Here is the question. At which biaxial strain in the (001) plane does the minimum direct gap of SiGe (zinc blende) reach 1.128 eV, within 0.020 eV? We answer it with PBE calculations in CP2K 2026.2. The catch is that runs exist for -1.5, -0.75, 0, +0.75 and +1.5 % and for nothing in between.

We start at -1.5 %. The result is 1.412 eV. With the extreme setting yielding an excessive value in the first run, the remaining candidates all lie on a single side. The subsequent calculation at -0.75 % returns 1.350 eV. From a straight line through the last two runs, the target sits at roughly +1.94 %. Running at +1.5 %, the closest option, gives 0.966 eV. A linear estimate from the last two points puts the target near +0.55 %. We run at +0.75 %, the closest available setting. That gives 1.124 eV. That is close enough to the target. The search took four runs.

All the runs are collected in the table that follows. The order is the order in which they were made.

| strain (%) | minimum direct gap (eV) |
|---|---|
| -1.5 | 1.412 |
| -0.75 | 1.350 |
| 1.5 | 0.966 |
| 0.75 | 1.124 |